## Screening crystals of space group Cc for a specified formation energy

Find, among 15 crystals of space group Cc, one with a formation energy of -0.94 eV/atom within 0.07 eV/atom. Each candidate is calculated in turn with PBEsol in VASP 6.6.1. Start from volume per atom, known for each candidate from earlier calculations.

```
candidate    volume per atom (Å³)
LiAgCO3                     11.06
Li3TaTe2Se2                 32.02
ZnSnSbP                     26.28
Zn4GeS6                     19.75
MgZnSiGeO6                  11.16
Zn4SnS6                     21.27
Cd2SeS                      26.48
Zn4SiS6                     19.19
Li2CS2O                     14.84
AgHgPS3                     20.99
InCuTeS                     24.79
BiSbTe3                     32.20
MgZn2O3                     11.85
RbZnH2I3O                   28.53
Ga3AsP2                     20.89
```

For crystals of space group Cc, earlier results show that those with a larger volume per atom mostly have a higher formation energy, so the choice follows volume per atom. Calculating Cd2SeS first yields a formation energy of -0.58 eV/atom. Too high, so the next pick has a smaller volume per atom: Zn4SnS6, 21.27 Å³, giving -0.51 eV/atom. With Zn4SnS6, the result departs from the target despite the rule of thumb. Volume per atom is therefore not everything, and we proceed. To bring the value down, we choose a smaller volume per atom. Zn4SiS6 has 19.19 Å³ and gives -0.71 eV/atom. A linear estimate places the target at about 16.80 Å³ in volume per atom. Of the remaining crystals, Li2CS2O (14.84 Å³) is nearest. Result: -0.96 eV/atom. The search ends here: this crystal is the one sought, after four runs.